Finding the pressure that gives GaBi (zinc blende) a chosen density

For GaBi (zinc blende), what pressure gives a density of 7.56 g/cm³ within 0.03 g/cm³? Calculations with PBE, done in GPAW 26.7.0, will tell us. The calculations can only be run at the following settings: 0, 1, 2 and 4 GPa.

A first run at 0 GPa returns 6.93 g/cm³. The result so far is too low. Since pressure raises the density, the next setting should lie on the side that corrects this, so we ran 1 GPa, which gave 7.11 g/cm³. A linear estimate from the last two runs puts the target at roughly 3.5 GPa. The nearest setting available is 4 GPa, and the run there yields 7.57 g/cm³. This meets the target within the tolerance, and the search stops here. All together, three runs were made.